For LuCuSn (P6_3mc), the biaxial strain in the (10-10) plane is sought at which the density equals 9.77 g/cm³ within a tolerance of 0.02 g/cm³. The calculations use r2SCAN in VASP 6.6.1. At settings other than -1.6, -0.8, 0, +0.8 and +1.6 %, no runs could be done.

At 0 %, the first calculation yields 9.65 g/cm³. It is known that stretching a crystal usually lowers its density. With the current value too low, the search therefore moves to −0.8 %, where the result is 9.76 g/cm³. This lies within the tolerance, and the search ends after two runs.